**Finding a crystal with a set maximum zone-centre phonon frequency without LO shift among crystals that contain gallium**

There are 13 candidates, all crystals that contain gallium. The goal is a maximum zone-centre phonon frequency without LO shift of 241.3 cm⁻¹, with a tolerance of 20.0 cm⁻¹. Calculations use PET-MAD-S 1.6 in UPET, one crystal at a time. Each candidate has a bulk modulus from earlier calculations. These are listed below.

<table>
<tr><th>candidate</th><th>structure</th><th>bulk modulus (GPa)</th></tr>
<tr><td>Na6ZnGa2</td><td>R-3m</td><td>20.74</td></tr>
<tr><td>Ga3SbN4</td><td>Pm</td><td>123.56</td></tr>
<tr><td>GaN</td><td>wurtzite</td><td>188.55</td></tr>
<tr><td>ScAl2GaN4</td><td>P4mm</td><td>231.42</td></tr>
<tr><td>Ga3InSb4</td><td>P3m1</td><td>46.25</td></tr>
<tr><td>GaInSb2</td><td>P3m1</td><td>44.45</td></tr>
<tr><td>CaScGaN2</td><td>R3m</td><td>109.85</td></tr>
<tr><td>LiGaS2</td><td>I-42d</td><td>46.48</td></tr>
<tr><td>GaB2P3</td><td>P3m1</td><td>126.36</td></tr>
<tr><td>Ga7As6P</td><td>R3</td><td>64.58</td></tr>
<tr><td>GaIn3Sb2As2</td><td>Cm</td><td>49.86</td></tr>
<tr><td>Ga2PN</td><td>P-4m2</td><td>122.67</td></tr>
<tr><td>AlGa3Bi4</td><td>P-43m</td><td>41.04</td></tr>
</table>

For crystals that contain gallium, bulk modulus and maximum zone-centre phonon frequency without LO shift tend to rise together. Earlier results show a higher bulk modulus mostly paired with a higher maximum zone-centre phonon frequency without LO shift. This steers the choice. The search starts with Ga3InSb4. The result is 216.9 cm⁻¹. The result falls short of the target. So the search moves to a higher bulk modulus, picking GaIn3Sb2As2 (49.86 GPa). The result is 235.9 cm⁻¹. This is the crystal sought. The search ends after two runs.